The pressure at which AlCuO2 (R-3m) reaches a given entropy at 298 K

For AlCuO2 (R-3m), which pressure gives an entropy at 298 K of 15.63 J/(K·mol of atoms), within 0.04 J/(K·mol of atoms)? Each run is a PBEsol calculation in VASP. Runs can be made only at 0, 2, 4, 6 and 8 GPa. Settings in between cannot be run.

The search begins at 0 GPa, with a result of 16.30 J/(K·mol of atoms). A value that is too high at an end setting leaves one direction open. The search takes that direction. 4 GPa gives 15.86 J/(K·mol of atoms).

Draw a straight line through the last two results. It meets the target at roughly 6.1 GPa. Next run: 6 GPa, giving 15.65 J/(K·mol of atoms). The tolerance is met. The search stops here.